This section records a search among 12 crystals that contain oxygen for one with a density of 7.34 g/cm³, with a tolerance of 0.20 g/cm³. Candidates are calculated one after another with AM05 using VASP.

Each candidate is listed below together with its mean atomic mass, which is already known.

| candidate | structure | mean atomic mass (u) |
|---|---|---|
| NaNb2AgO6 | R3 | 41.27 |
| Sr2ZrTiO6 | P4mm | 41.03 |
| V2MoO8 | Cmm2 | 29.62 |
| IrW2MoO8 | Cmm2 | 65.32 |
| SrLa2TiO6 | R32 | 50.93 |
| Mg2HfTiO6 | Fm-3m | 37.10 |
| AlGaO3 | cubic perovskite | 28.94 |
| HfO2 | P2_1/c | 70.16 |
| BaSnO3 | cubic perovskite | 60.81 |
| BNO4 | I-4 | 14.80 |
| SrMgO2 | P4/mmm | 35.98 |
| MgZn4O5 | R3m | 36.58 |

Among crystals that contain oxygen, a higher mean atomic mass has mostly gone with a higher density in earlier results, and the choice of candidates is guided by this.

Beginning with V2MoO8, the result is 3.74 g/cm³. Since the result falls short of the target, SrLa2TiO6 is chosen next for its higher mean atomic mass of 50.93 u. Its value is 4.93 g/cm³. That falls short, so the next candidate is HfO2, with a higher mean atomic mass of 70.16 u. The calculation gives 10.31 g/cm³. Joining the last two results by a straight line gives a mean atomic mass of about 59.54 u for the target. BaSnO3, with 60.81 u, is the closest of those remaining and gives 7.11 g/cm³. On a straight line through the two latest results, the target corresponds to a mean atomic mass of about 61.48 u. Among the remaining candidates IrW2MoO8 is nearest, with 65.32 u. Its value is 9.89 g/cm³. The search ends here without a result. By the rule applied and the data gathered, the mean atomic mass of the wanted crystal ought to lie between 60.81 u and 65.32 u. No remaining candidate has a value in this window. The closest approach was 7.11 g/cm³, for BaSnO3.